The aim is to locate the biaxial strain in the (110) plane for which the density of TiN (rock salt) comes to 5.444 g/cm³ within 0.010 g/cm³, using MEAM in LAMMPS. We can run the calculation at -1.5, -0.75, 0, +0.75 and +1.5 % and at no other setting.

A first calculation at +0.75 % comes out at 5.329 g/cm³. At this point the result is too low. We know that stretching a crystal usually lowers its density, so the search moves to 0 %, and that run gives 5.384 g/cm³. From a straight line through the last two runs, the target should be met at around -0.82 %. The closest setting is -0.75 %, and it gives 5.439 g/cm³. That meets the target within the tolerance, so we can stop here.